Among 17 crystals of space group C2, we look for a Debye temperature of 479.6 K, within 10.0 K, by computing one candidate at a time with PBEsol in the unnamed plane-wave code. The table below gives the volume per atom of every candidate from earlier calculations.

```
candidate      volume per atom (Å³)
Cd2Ge2AsP3                   22.785
Ga2Cu2SeS3                   19.021
Al2Ag2SeS3                   21.453
Y2TaNbO8                     12.073
AlGa2Ag3Se6                  24.207
ZnCd2Te3                     31.913
Ga2Cu2Te3S                   24.383
Cd2Sn2AsP3                   25.728
Si3SnO8                      15.563
Lu4SO5                       14.917
SnSiO4                       17.827
Li2In2SeS3                   23.198
Cd2Si2AsP3                   21.549
HfTiSi3Ge                    15.201
AlGaP2Se8                    24.832
BeCu2GeTe2Se2                22.381
GaPSe2S2                     23.772
```

The choice of candidates follows a trend seen in earlier results for crystals of space group C2. In these, a larger volume per atom usually comes with a lower Debye temperature. The search begins with Cd2Sn2AsP3, which yields 266.9 K. The result lies below the target, which points to Lu4SO5 with its smaller volume per atom of 14.917 Å³. It yields 301.3 K. The value falls short of the target. We therefore choose Y2TaNbO8, whose volume per atom is smaller at 12.073 Å³, and obtain 480.3 K. The value matches the target of 479.6 K within the tolerance, so this crystal ends the search after three runs.